# Finding the strain along [0001] under uniaxial stress that gives AlInSbN (P3m1) a chosen maximum zone-centre phonon frequency without LO shift

This section determines the strain along [0001] under uniaxial stress that brings the maximum zone-centre phonon frequency without LO shift of AlInSbN (P3m1) to 630.48 cm⁻¹ within 1.00 cm⁻¹. The calculations use PBE in the unnamed code. The setting must come from the list -2, -1, 0, +1 and +2 %, as these are the only values at which a run is possible.

A first calculation at 0 % returns 646.44 cm⁻¹.

Too high a value and only one run leave the direction open. A second calculation at +2 % returns 631.14 cm⁻¹. With this value inside the tolerance, the search stops. It takes two runs in all.